**The Debye temperature across crystals that contain phosphorus and how to locate a target value**

Which of these 10 crystals that contain phosphorus has a Debye temperature of 255.6 K, within 5.0 K? We calculate the Debye temperature with MACE-MPA-0 in MACE 0.3.16, one candidate at a time.

Earlier calculations provide the mean nearest-neighbour distance for all candidates, listed here.

| candidate | structure | mean nearest-neighbour distance (Å) |
|---|---|---|
| Mg2SiSnP4 | C2 | 2.3809 |
| Al2AsPO8 | I-4 | 1.6435 |
| Al4Sb2AsP | R3m | 2.5054 |
| SrPd2AsP | I4mm | 2.6326 |
| Sc2PN | P4/mmm | 2.4825 |
| AlInP2 | P3m1 | 2.4303 |
| CaLaPO | R-3m | 2.5026 |
| Sr3PN | Pm-3m | 2.7494 |
| AlIn3P3N | P3m1 | 2.3543 |
| Ga3InSbAs2P | Pm | 2.5074 |

For crystals that contain phosphorus, earlier results give a useful rule: the mean nearest-neighbour distance and the Debye temperature mostly move in opposite directions, so a larger mean nearest-neighbour distance points to a lower Debye temperature. We let this guide the search. For AlInP2, our first candidate, the calculation gives 364.0 K. To bring the result down, we pick a crystal with a larger mean nearest-neighbour distance, namely SrPd2AsP at 2.6326 Å. The calculation gives 255.3 K. That is within the tolerance, so this crystal is the one we wanted.